# Which of the crystals that contain mercury has the maximum zone-centre phonon frequency without LO shift we want

I used MACE-MPA-0 in MACE to find which of 10 crystals that contain mercury reaches a maximum zone-centre phonon frequency without LO shift of 342 cm⁻¹. The tolerance was 10 cm⁻¹, and each run covered one candidate. From earlier calculations we have the bulk modulus for each candidate:

```
candidate             bulk modulus (GPa)
Cd3HgSeS3 (P3m1)                   46.74
LiHgO (P4/mmm)                     69.43
Li4HgRh2Pb (R3m)                   66.36
Zn2HgS3 (P3m1)                     59.98
Mg5HgO6 (P2/m)                    139.36
Hg2SeS (R-3m)                      59.87
CoHgPt2O4 (P2/m)                  124.45
ZrHgS3 (R-3c)                      73.40
Mg2Hg2SeS3 (R3m)                   50.00
Cu4Hg2GeSnTe8 (Amm2)               41.58
```

The choice was guided by earlier results for crystals that contain mercury. In those, a higher bulk modulus mostly came with a higher maximum zone-centre phonon frequency without LO shift.

1. The search began with Hg2SeS. That gives 174 cm⁻¹.
2. The result is below the target. I moved to a crystal with a higher bulk modulus, ZrHgS3 with 73.40 GPa. It comes out at 348 cm⁻¹.

This is the one. The search among the crystals stops here.